Crystals of space group P-43m: finding a match for a target band gap

Out of 12 crystals of space group P-43m, which one has a band gap of 5.36 eV, within 0.20 eV? We calculate band gap one candidate at a time with PBE0@PBE in GPAW 26.7.0. The atomic positions and cells were relaxed with PBE first.

What we do know up front is the mean atomic mass of every candidate:

| candidate | mean atomic mass (u) |
|---|---|
| Al4SbAs3 | 56.8 |
| Na3LiBr4 | 49.4 |
| Na3LiCl4 | 27.2 |
| Cd4Te3Se | 113.9 |
| SnC7 | 25.3 |
| Ga4AsP3 | 55.8 |
| Al4AsP3 | 34.5 |
| GaB3As4 | 50.2 |
| In4AsP3 | 78.4 |
| Al3BN4 | 18.5 |
| AlGa3P4 | 45.0 |
| Cd4Te3S | 108.1 |

In crystals of space group P-43m, the trend from earlier results is that the band gap is mostly smaller where the mean atomic mass is higher. We'll let that guide the choice.

Starting with GaB3As4, the result is 1.75 eV.

This is too low. A crystal with a lower mean atomic mass is next. This is Al3BN4, with a mean atomic mass of 18.5 u. It gives 5.27 eV.

This crystal fits, and the search ends after two runs.